The bulk modulus of crystals that contain indium: a search for a set value

Which of 9 crystals that contain indium has a bulk modulus of 66.5 GPa, within 4.0 GPa? We calculate the bulk modulus for one candidate at a time, with PBEsol in the unnamed plane-wave code. The volume per atom of every candidate is known from earlier calculations. Here they are.

| candidate | structure | volume per atom (Å³) |
|---|---|---|
| TmInFe2 | Heusler | 16.267 |
| In3Ru2Pb | Fmmm | 21.271 |
| InCuSe2 | I-42d | 24.069 |
| ScInSiGeO7 | P1 | 12.206 |
| AlGa4InN6 | Cm | 11.850 |
| In2Se3 | P-3m1 | 25.798 |
| AlIn5Sb4As2 | Cm | 31.372 |
| YGaIn2O6 | P-6m2 | 13.073 |
| Al3InSe4 | Pm-3m | 21.077 |

For crystals that contain indium, earlier results link volume per atom and bulk modulus. Where the volume per atom is larger, the bulk modulus is mostly lower. This helps us pick candidates. We start with In3Ru2Pb. The result is 108.2 GPa. This lies above the target. So we move to a larger volume per atom. In2Se3 has 25.798 Å³ and gives 23.0 GPa. A linear estimate through the two most recent results gives a volume per atom of about 23.487 Å³. Of the candidates still available, InCuSe2 lies nearest at 24.069 Å³, and its result is 63.3 GPa. The result is close enough to 66.5 GPa, and the search stops here.